Our question: among 11 crystals that contain iron, which one has a volume per atom of 12.052 Å³, to within 0.100 Å³? Each candidate is calculated separately with AM05 in VASP 6.6.1.

The table below gives the mean atomic mass of each candidate, which we know beforehand.

| candidate | structure | mean atomic mass (u) |
|---|---|---|
| FeCo3Ni3Pd | P4mm | 64.39 |
| FeCo2Sn3 | Cmmm | 88.31 |
| FeRu | P4/nmm | 78.46 |
| Fe2CoPb | F-43m | 94.46 |
| FePt | P4/mmm | 125.46 |
| AlFe3 | Fm-3m | 48.63 |
| FeNi | CsCl type | 57.27 |
| FeNi3 | Cu3Au type | 57.98 |
| FeSi | P2_13 | 41.97 |
| FeCo2Pd3 | Pmm2 | 82.16 |
| MnFe2PdPt2 | P4/mmm | 110.53 |

A useful pattern from earlier results: among crystals that contain iron, a higher mean atomic mass mostly comes with a larger volume per atom. We will use this as a guide.

We start with FeCo2Pd3. The calculation gives 12.796 Å³.

The result is above the target. Following the rule of thumb, we move to a lower mean atomic mass and choose FeCo3Ni3Pd (64.39 u), which gives 11.028 Å³.

From a linear estimate through the last two points, the target lay near a mean atomic mass of 74.68 u. The nearest candidate left was FeRu, with 78.46 u. Its result was 12.010 Å³.

This is within the tolerance of the target, so this crystal is the one we were looking for.